Target: a Fermi velocity of 3.380 ×10⁵ m/s (tolerance 0.010 ×10⁵ m/s) for Co3Au (Cu3Au type), to be reached by adjusting the strain along [111] under uniaxial stress. Method PBE, code FLEUR MaX-R8.1. The crystal structures had been relaxed beforehand with PBEsol. Runs are possible at 0, +1.5, +3 and +4.5 % only.

Run 1, at 0 %: 3.548 ×10⁵ m/s. Too high at the extreme setting, so the next run moves inward. At +1.5 % the result is 3.471 ×10⁵ m/s. From the last two runs, a linear estimate gives roughly +3.3 %. The closest setting that can be used is +3 %. It yields 3.377 ×10⁵ m/s. This matches the target within tolerance. Three runs in total.